# The biaxial strain in the (001) plane at which NbVO4 (I-4m2) reaches the density of states near the Fermi level I was after

At which biaxial strain in the (001) plane does the density of states near the Fermi level of NbVO4 (I-4m2) come to 0.51 states/eV per atom, within 0.01 states/eV per atom? I tried to answer this with PBEsol calculations in Quantum ESPRESSO 7.5. The settings available to me were limited to -1, -0.5, 0, +0.5 and +1 %.

At 0 %, the result is 0.58 states/eV per atom.

That is too high, and one run does not tell me which way to go, so I tried +0.5 % next. It gives 0.61 states/eV per atom.

A straight line through the last two runs reaches the target at about −1.17 %. The nearest setting available is −1 %, and it gives 0.51 states/eV per atom.

That meets the target: at −1 %, the value is 0.51 states/eV per atom, after three runs in total.

For completeness, here are all the runs described above, in the order I made them.

| strain (%) | DOS within 0.2 eV of the Fermi level (states/eV per atom) |
|---|---|
| 0 | 0.58 |
| 0.5 | 0.61 |
| −1 | 0.51 |